Task: find the share of Li replaced by Na at which the Young's modulus of LiH (rock salt) reaches 74.1 GPa, within 2.0 GPa. Each run calculates the Young's modulus with PBEsol in Quantum ESPRESSO. The available settings are 0, 25, 50, 75 and 100 %. Runs at other settings are not possible.

Starting at 0 %, the result is 95.6 GPa.

The first run used an end of the available range and gave a value above the target. Only settings on one side remain, so 50 % is run next. It gives 62.1 GPa.

The linear estimate from the last two runs is about 32 %. The next run uses the nearest available setting, 25 %, and gives 74.7 GPa.

This is within the tolerance, so the search ends.

For reference, the runs described above are listed below in the order they were carried out.

| share replaced (%) | Young's modulus (GPa) |
|---|---|
| 0 | 95.6 |
| 50 | 62.1 |
| 25 | 74.7 |